Finding a crystal with a specified mean nearest-neighbour distance among crystals of space group P3m1

We ask which of 10 crystals of space group P3m1 has a mean nearest-neighbour distance of 2.432 Å, within 0.030 Å. We compute the mean nearest-neighbour distance for one candidate at a time with r2SCAN in the unnamed plane-wave code. The mean atomic mass is already known for every candidate, as listed below.

| candidate | mean atomic mass (u) |
|---|---|
| Al3GaP2N2 | 30.08 |
| HfSi4C5 | 35.09 |
| Ga2In4As3P3 | 76.37 |
| HfMoCN | 75.11 |
| Ga6Sb2AsP3 | 69.14 |
| TaWGe | 145.81 |
| Cd3TeS2 | 88.16 |
| ScAl5N6 | 21.99 |
| NaSbTe2 | 99.99 |
| Al5InN6 | 27.81 |

Earlier results for crystals of space group P3m1 show that a higher mean atomic mass mostly goes with a larger mean nearest-neighbour distance. This trend guides the choice of candidates. HfSi4C5 is calculated first. The result is 1.911 Å. The value lies below the target, so we move to a higher mean atomic mass. Cd3TeS2 has 88.16 u and gives 2.589 Å. We draw a straight line through the last two results. It places the target near a mean atomic mass of 75.87 u. The nearest remaining candidate, Ga2In4As3P3 at 76.37 u, gives 2.488 Å. A straight line through the last two results puts the target at a mean atomic mass of about 69.83 u. Among the remaining candidates, Ga6Sb2AsP3 comes nearest, at 69.14 u. It gives 2.422 Å. It matches 2.432 Å within the tolerance. The search ends after four runs.